Among 12 crystals of space group P-3m1, I'm looking for one whose maximum zone-centre phonon frequency without LO shift comes to 634 cm⁻¹, within 20 cm⁻¹. Method: PBE+D3(BJ) in the unnamed code, one candidate per run.

Here is the volume per atom for each candidate, taken from earlier calculations.

| candidate | volume per atom (Å³) |
|---|---|
| Y2SeS2 | 32.09 |
| ZrSnS4 | 22.16 |
| Lu2SeS2 | 30.16 |
| TaSnSe4 | 23.31 |
| Bi3Te2S | 31.25 |
| NiO2 | 10.12 |
| CdH2O2 | 10.01 |
| ZrPtSe2S2 | 20.99 |
| PtPb2 | 25.80 |
| Mo2Se3S | 19.10 |
| PtSb2 | 23.08 |
| Sc2SeS2 | 27.04 |

Earlier results for crystals of space group P-3m1 show that those with a larger volume per atom mostly have a lower maximum zone-centre phonon frequency without LO shift. That guides which candidate to try. I started with Sc2SeS2, which gives a maximum zone-centre phonon frequency without LO shift of 368 cm⁻¹. The result is below the target, so the next candidate should have a smaller volume per atom. PtPb2 has 25.80 Å³ and comes out at 116 cm⁻¹. Against the rule of thumb, PtPb2 moved away from the target. Volume per atom is a guide, not the whole story. To bring the value up, the next crystal needed a smaller volume per atom. I took ZrSnS4, with 22.16 Å³, and the result was 352 cm⁻¹. The last two results, joined by a straight line, point to a volume per atom of about 17.81 Å³. Among the candidates left, Mo2Se3S is nearest, with 19.10 Å³, and gives 433 cm⁻¹. A straight line through the last two results puts the target at a volume per atom of about 11.51 Å³. Among the remaining candidates, NiO2 comes nearest, at 10.12 Å³. It gives 635 cm⁻¹. That matches the target of 634 cm⁻¹, and the search is done after five runs.